Calculations with MACE-MPA-0 in MACE, made for one candidate at a time, are used to identify which of 13 crystals of space group P6_3/mmc has a Debye temperature of 333.16 K, within 20.00 K.

Known from earlier calculations, the mean nearest-neighbour distance of the candidates is as follows.

| candidate | mean nearest-neighbour distance (Å) |
|---|---|
| Ta3CrC2 | 2.290 |
| PaPt3 | 2.867 |
| LaZnPt2 | 2.785 |
| Ta3VC2 | 2.307 |
| Ti2RuC | 2.254 |
| LaMoGe3 | 2.701 |
| Hf2RuC | 2.399 |
| ZrAlNi2 | 2.522 |
| Cr2AlSi | 2.511 |
| TaB2 | 1.959 |
| Zr2RuC | 2.433 |
| Ti2InGe | 2.613 |
| Ti4Al3C6 | 2.071 |

Previous results show a trend within crystals of space group P6_3/mmc: a larger mean nearest-neighbour distance mostly goes with a lower Debye temperature. The search uses this to choose.

1. Calculation begins with Ti2RuC, which gives 382.04 K.
2. Because the last result is too high, Ta3CrC2 is chosen next for its larger mean nearest-neighbour distance, 2.290 Å. It yields 385.70 K.
3. The rule of thumb fails for Ta3CrC2, whose result moved away from the target, indicating that the mean nearest-neighbour distance does not account for everything. More candidates follow. A larger mean nearest-neighbour distance is needed after this high result, and Hf2RuC, at 2.399 Å, is calculated next, giving 321.86 K.

This crystal is therefore the one sought, and the search ends.